# Which biaxial strain in the (001) plane brings Na3ScF6 (P2_1/c) to the wanted strain normal to the plane

Here is how I looked for the biaxial strain in the (001) plane that brings the strain normal to the plane of Na3ScF6 (P2_1/c) to 1.0 %, within 0.2 %. All runs used PET-OMat-S in UPET. Only -2, -1, +1 and +2 % are available as settings for these runs.

The run at -2 % came first, with 2.1 %. With the current value too high, and given that a crystal that is stretched in a plane usually gets thinner across it, the sensible next step was +1 %. It produced -0.8 %. From a linear estimate through the last two runs, the target should be at about -0.9 %. At -1 %, the nearest available setting, the result was 1.0 %. This lands close enough to the target of 1.0 %, and the search ended after three runs.